# Choosing the biaxial strain in the (001) plane to tune the band gap of LuTaSi2O8 (I-4)

Question: which biaxial strain in the (001) plane gives LuTaSi2O8 (I-4) a band gap of 5.27 eV, to within 0.01 eV? Runs with GPAW 26.7.0 at the HSE06@PBE level settle it. These calculations use structures relaxed with PBE. We can run at -1.2, 0, +1.2 and +2.4 % and at no other setting.

The run at 0 % comes first and gives 5.37 eV.
The value is too high. With only one point, the direction is unclear, so we try +1.2 %, which gives 5.28 eV.
That is within tolerance, so no further run is needed. The search took two runs.